## Finding the pressure at which FeNiPdPt (Pmmm) reaches a target Fermi velocity

The task is set for FeNiPdPt (Pmmm). At which pressure does its Fermi velocity come to 3.154 ×10⁵ m/s, within 0.005 ×10⁵ m/s? Calculations with WC in SIESTA 5.4.2 are used to answer this. Before these calculations, the structures had been relaxed with PBE. Only the settings 0, 4, 8 and 16 GPa are available for runs.

At 8 GPa, a first value of 3.181 ×10⁵ m/s is obtained. Too high a value is obtained. One run does not show the direction. A second run is therefore made at 16 GPa, with 3.217 ×10⁵ m/s.

The last step went the wrong way. So the next run is made on the other side, at 4 GPa. It gives 3.155 ×10⁵ m/s. This is within the tolerance, and the search ends.